Calculations with HSE06 in the unnamed plane-wave code are used to find a strain along [001] under uniaxial stress for MoP2 (C2/m). At that setting, the transverse strain should equal 0.7 % within 0.1 %. Runs are possible at -2.4, -1.2, +1.2 and +2.4 %, and at no other setting.

At -1.2 %, the starting point, the value is 0.4 %. The current value is too low. We recall that a crystal that is stretched in one direction usually shrinks across it. This points to -2.4 % as the next setting, and the calculation gives 0.7 %. The target of 0.7 % is thus met. The search required two runs.